Searching over biaxial strain in its plane for a target film height in Bi2S3 (single layer)

Using PET-OMat-S in UPET 0.3.1, I searched for the biaxial strain in its plane that brings the film height of Bi2S3 (single layer) to 5.818 Å, within 0.020 Å. The available settings are -2, -1, 0, +1 and +2 %. No runs are possible between or beyond these values.

I started at 0 %, which gave 6.035 Å. The value is too high, and one run alone does not show the direction. A second run at -2 % gave 6.234 Å.

The last two runs put the target at about +2.2 % on a straight line. At +2 %, the nearest available setting, I got 5.814 Å. With 5.814 Å at +2 %, the target of 5.818 Å is met. The search took three runs.